The aim is to find the strain along [11-20] under uniaxial stress at which Zn2SeS (P3m1) has a volume per atom of 21.747 Å³, within 0.010 Å³. Method: PET-OMat-S in UPET 0.3.1. Runs are possible only at the following settings: -1.5, -0.75, 0, +0.75 and +1.5 %.

A run at −0.75 % yields 21.830 Å³. The value so far is too high. Since stretching a crystal usually gives it more volume, the next setting is −1.5 %. It gives 21.751 Å³. −1.5 % gives 21.751 Å³. That meets the target, after two runs.